## MgGeN2 (R3m): the pressure at which a target lattice parameter c is reached

This page records a search for the pressure that gives MgGeN2 (R3m) a lattice parameter c of 15.779 Å, within 0.020 Å. All runs were made with PBEsol in GPAW 26.7.0. Runs may be carried out at 0, 5, 10 and 15 GPa, and at no other settings.

A starting run at 0 GPa yields 16.243 Å.
It is known that pressure usually shortens the lattice parameters. With the current value too high, the search was therefore moved to 5 GPa, which gave 16.069 Å.
A straight line through the last two runs reaches the target at about 13.3 GPa. The nearest available setting, 15 GPa, gives 15.792 Å.
The result lies close enough to the target, and no further runs are needed. In total, three runs were made.

A complete list of the runs described above is given in the following table, in order of execution.

```
pressure (GPa),c (Å)
0,16.243
5,16.069
15,15.792
```